Which of the crystals of space group I-4m2 that contain tellurium has the wanted minimum direct gap

The target is a minimum direct gap of 0.776 eV, within 0.050 eV, and the candidates are 13 crystals of space group I-4m2 that contain tellurium. Calculations with HSE06 in VASP are run for one of them at a time. The geometry of each crystal comes from an earlier relaxation with PBE. We already know the mean atomic mass of all candidates, as follows.

| candidate | mean atomic mass (u) |
|---|---|
| MgHg2Te2Se | 127 |
| Zn5TeSe4 | 77 |
| Zn5TeSe2S2 | 68 |
| Zn5Te3Se2 | 87 |
| Pb5Te2S3 | 139 |
| ZnCd2Te3 | 112 |
| Cd3Te2S | 104 |
| Cd2HgTe3 | 135 |
| Cd5TeSe4 | 101 |
| Sc2GeTe4 | 96 |
| Mg5Te2S3 | 47 |
| ZnHg2Te2Se | 133 |
| Zn3Te2S | 81 |

We are guided by earlier results for crystals of space group I-4m2 that contain tellurium, in which those with a higher mean atomic mass mostly show a smaller minimum direct gap.

We start with ZnHg2Te2Se, which gives 0.327 eV. Too low. The next candidate, ZnCd2Te3, has a lower mean atomic mass of 112 u and gives 1.532 eV. Treating the last two results as lying on a straight line, we expect the target near a mean atomic mass of 125 u. We take MgHg2Te2Se, whose mean atomic mass of 127 u is closest, and get 0.742 eV. With this crystal the target of 0.776 eV is met, and the search ends after three runs.